Calculations with PBEsol in VASP were used to find the strain along [010] under uniaxial stress at which ScTaO4 (Cmmm) attains a volume per atom of 11.78 Å³, within 0.02 Å³. Results can be obtained at -2, -1, 0, +1 and +2 %, and at no other settings.

The calculation at -1 %, the first of the series, gave 11.75 Å³. The result up to this point was too low. This, together with the fact that stretching a crystal usually gives it more volume, led to +1 % being calculated next, and 11.92 Å³ was obtained.

The results at -1 % and +1 % bracket the target. At 0 %, between them, 11.83 Å³ was obtained. Between -1 % and 0 %, two neighbouring settings, the target of 11.78 Å³ is passed, but neither result lies within the tolerance. The nearer one belongs to -1 % and amounts to 11.75 Å³. On a straight line between the two, the target would be reached at about -0.6 %.

The calculations described above are collected in the table that follows, in the order in which they were made.

| strain (%) | volume per atom (Å³) |
|---|---|
| -1 | 11.75 |
| 1 | 11.92 |
| 0 | 11.83 |